Which of 16 crystals of space group I4/mmm that contain oxygen has a band gap of 7.1 eV, to within 0.2 eV? The band gap is obtained candidate by candidate from HSE06@PBE calculations in GPAW. Before these calculations, the structures had been relaxed using PBE. The following table gives the known mean atomic mass of every candidate.

| candidate | mean atomic mass (u) |
|---|---|
| Ca4Sb2O | 59.98 |
| Na4Ta2NbBiO12 | 47.39 |
| BaO2 | 56.44 |
| Bi2SO2 | 96.40 |
| Li2Nb2PbO7 | 43.24 |
| Nb2O5 | 37.97 |
| Ba2GeO4 | 58.76 |
| Ba4TaNbAl2O12 | 53.46 |
| Zn2SiO4 | 31.83 |
| Ca2SiO4 | 24.61 |
| Bi2SeO2 | 105.79 |
| Al2O3 | 20.39 |
| Sr4P2O | 61.20 |
| Mg2SiO4 | 20.10 |
| SiO2 | 20.03 |
| Ba2Hf2SO5 | 74.37 |

Earlier calculations on crystals of space group I4/mmm that contain oxygen indicate that mean atomic mass and band gap mostly move in opposite directions: a higher mean atomic mass usually accompanies a smaller band gap. The candidates are chosen accordingly.

1. The search begins with Ba2Hf2SO5, whose band gap comes out as 3.5 eV.
2. This is too low, so a crystal with a lower mean atomic mass is taken next: Mg2SiO4, whose mean atomic mass is 20.10 u. It gives 5.3 eV.
3. As the result falls short of the target, the next candidate has a lower mean atomic mass. This is SiO2, at 20.03 u, which gives 7.1 eV.

This crystal thus meets the target of 7.1 eV within the tolerance and ends the search after three runs.